## Target band gap of NaI (rock salt): determination of the pressure

At which pressure does the band gap of NaI (rock salt) reach 3.581 eV, within 0.010 eV? Calculations with LDA in Elk answer this. Geometries come from a prior relaxation with PBEsol. Settings other than 0, 0.5, 1, 1.5 and 2 GPa are not available.

At 0 GPa, the first result is 3.432 eV. The first run used an extreme setting and gave a value that is too low, which leaves settings on one side only. The next is 1 GPa, giving 3.579 eV. The target 3.581 eV is met within the tolerance, which ends the search after two runs.